Calculations with SevenNet-l3i5 in SevenNet 0.13.0, performed for one candidate at a time, were used to find which of 9 crystals of space group Amm2 that contain boron has a shear modulus of 104 GPa, within 1 GPa. For each candidate, the table below lists the formation energy from earlier calculations.

```
candidate  formation energy (eV/atom)
Rh3OsB8                        −0.266
FeCoB2                         −0.403
MnCoB2                         −0.400
B4BiP3                          0.014
Fe2WB3                         −0.376
TaNbB2                         −0.802
TiV3Mn4B4                      −0.527
RbB3C5                          0.077
Fe3OsB8                        −0.230
```

Guided by earlier results for crystals of space group Amm2 that contain boron, candidates were chosen on the basis that a higher formation energy mostly goes with a lower shear modulus among them.

1. We began with TiV3Mn4B4, whose shear modulus comes out as 120 GPa.
2. Being too high, the value calls for a higher formation energy. For Fe2WB3, with −0.376 eV/atom, the result is 104 GPa.

The search among crystals stopped here, with the sought crystal identified after two runs.